Worked solution: matching the volume per atom of SiGeSn2O8 (Pm) by choice of biaxial strain in the (001) plane

Here I determine the biaxial strain in the (001) plane at which SiGeSn2O8 (Pm) reaches a volume per atom of 10.522 Å³, within 0.010 Å³, by calculation with SevenNet-0+D3(BJ) in SevenNet. For the calculations, I am limited to -1.5, -0.75, 0, +0.75 and +1.5 %.

My first calculation is at -0.75 %, and the result is 10.463 Å³. +0.75 % is the next setting I try, because the value is too low and stretching a crystal usually gives it more volume. It yields 10.590 Å³. A straight line through the last two runs reaches the target at about -0.05 %. The nearest available setting is 0 %, which gives 10.526 Å³. That is within tolerance: 0 % gives 10.526 Å³. I made three runs to get here.